Calculations with PBEsol in Quantum ESPRESSO 7.5 are used to find the pressure at which CdS (zinc blende) has a lattice parameter a of 5.804 Å, within 0.006 Å. The workflow accepts 0, 1, 2 and 4 GPa as settings and no others.

The first run, at 0 GPa, gives 5.835 Å. The result is too high, and because pressure usually shortens the lattice parameters, the search moves to 1 GPa. This run gives 5.803 Å. The target is met at 1 GPa, with 5.803 Å. This took two runs.